# Screening of crystals that contain scandium for a specified band gap

This memo sets out a search among 17 crystals that contain scandium for a band gap of 0.897 eV within 0.200 eV, calculating one candidate at a time with LDA in GPAW 26.7.0. All structures were first relaxed at the PBE level.

Each candidate's mean atomic mass is known in advance, as shown here.

```
candidate    structure  mean atomic mass (u)
LaScAlBiO6          R3                    52
Sc2AlBiO6           R3                    42
Sc2AlGa3N6          Cm                    34
ScIn3       Cu3Au type                    97
BaScInSi2         Cmmm                    71
Sc2GaBN4          Aem2                    28
ScAlB2N4            Pm                    19
ScInSi2O7           C2                    30
ScGaSi2O7           C2                    26
ScPt3       Cu3Au type                   158
Mg2ScTaO6         Pmm2                    37
Y2ScInN4            Cm                    49
ScAsO4        I4_1/amd                    31
ScP          rock salt                    38
LaYSc2O6           R32                    41
ScInCdC2         P-4m2                    59
KScHf2O6        P4/mmm                    54
```

Among crystals that contain scandium, a higher mean atomic mass has generally gone with a smaller band gap in earlier results, and the search is steered accordingly. The first candidate is ScPt3, with a band gap of 0.000 eV. Next comes ScIn3, chosen for its lower mean atomic mass of 97 u because the last result was too low, and it yields 0.000 eV. This is below the target, so a crystal with a lower mean atomic mass was chosen next: BaScInSi2, whose mean atomic mass is 71 u. It gives 0.000 eV. The value falls short of the target. We therefore moved to Y2ScInN4, whose mean atomic mass is lower at 49 u, and obtained 0.916 eV. This crystal fits the target, and the search stops here.